**Finding the biaxial strain in the (001) plane that brings Na2S (antifluorite) to a chosen volume per atom**

At which biaxial strain in the (001) plane does the volume per atom of Na2S (antifluorite) reach 22.82 Å³, within 0.06 Å³? Calculations with PBEsol in Quantum ESPRESSO 7.5 answer this. We can compute the crystal only at -2, -1, 0, +1 and +2 %.

We start at +2 % and obtain 23.50 Å³. So far the result is too high, and physics points the way: stretching a crystal usually gives it more volume. The search therefore tries 0 % and obtains 22.85 Å³. The value falls inside the tolerance around the target, which ends the search after two runs.